The mean nearest-neighbour distance of ScAuGe (P6_3mc) is to be brought to 2.6686 Å, within 0.0006 Å, by varying the biaxial strain in the (11-20) plane. Each run is a PET-OMAD-S calculation in UPET 0.3.1. Only the settings 0, +1, +2 and +3 % are available for runs.

The first run, at 0 %, gives 2.6573 Å. So far the value is too low, and stretching a crystal usually moves its atoms apart. Hence the next run uses +1 %. Result: 2.6599 Å. Right direction, too short a step. Going further, to +3 %, gives 2.6686 Å. That is within the tolerance. The search stops here, after three runs.

The table lists every run, in order of execution.

| strain (%) | mean nearest-neighbour distance (Å) |
|---|---|
| 0 | 2.6573 |
| 1 | 2.6599 |
| 3 | 2.6686 |